**A target minimum direct gap among films that contain gallium**

Among 8 films that contain gallium, one with a minimum direct gap of 1.70 eV is sought, within 0.07 eV. The minimum direct gap comes from HSE06 runs in VASP, one candidate after the other.

The table lists the mean nearest-neighbour distance of each candidate, taken from earlier calculations.

```
candidate           crystal structure    film  mean nearest-neighbour distance (Å)
Ga2In3P5(100)                   I-4m2   6.0 Å                                 2.45
GaBN2(11-20)                     P3m1   8.6 Å                                 1.60
AlGa2As2P(010)                   Imm2  11.9 Å                                 2.39
Al3Ga3Sb2As3P(010)                 Cm  18.4 Å                                 2.45
Al4GaAsP4(010)                     Cm   3.9 Å                                 2.30
ScGaN2(10-10)                    R-3m   4.5 Å                                 1.92
GaSiO3(10-11)                   P-31m  10.1 Å                                 1.76
Ga4CdSb4S(11-20)                  R3m   8.6 Å                                 2.56
```

Earlier results for films that contain gallium suggest that a larger mean nearest-neighbour distance usually comes with a smaller minimum direct gap. The search uses this. First: GaSiO3(10-11). Result: 4.77 eV. The result exceeds the target, so a crystal with a larger mean nearest-neighbour distance follows. Ga4CdSb4S(11-20), with 2.56 Å, gives 1.71 eV. This crystal meets the target of 1.70 eV, and the search ends after two runs.